Calculations with LDA in SIESTA 5.4.2 are run on 9 crystals of space group I-4m2 in turn. The aim is a longitudinal speed of sound of 4.71 km/s. The tolerance is 0.07 km/s. Earlier calculations provide the starting data. The table lists the mean nearest-neighbour distance for each candidate.

```
candidate   mean nearest-neighbour distance (Å)
AlIn2As3                                 2.5423
In3As2P                                  2.5859
CdHgSeS                                  2.5507
Al2CuAsTe2                               2.4948
Ga3As2P                                  2.3996
MgScS2I                                  2.5252
Al3As2P                                  2.4073
Hg3Te2Se                                 2.7274
MgZn2SeS2                                2.3464
```

In earlier results for crystals of space group I-4m2, the mean nearest-neighbour distance and the longitudinal speed of sound mostly move in opposite directions. Candidates with a larger mean nearest-neighbour distance are therefore expected to have a lower longitudinal speed of sound. This guides the choice. The search begins with CdHgSeS, which gives a longitudinal speed of sound of 3.46 km/s. The result lies below the target. The search moves to a smaller mean nearest-neighbour distance. The next candidate is Al3As2P, with 2.4073 Å. It yields 6.41 km/s. From the two latest results, a linear estimate puts the target at a mean nearest-neighbour distance of 2.4899 Å. The next candidate is Al2CuAsTe2, whose mean nearest-neighbour distance is 2.4948 Å. The calculation gives 4.67 km/s. The sought crystal has been found. No further candidates are checked.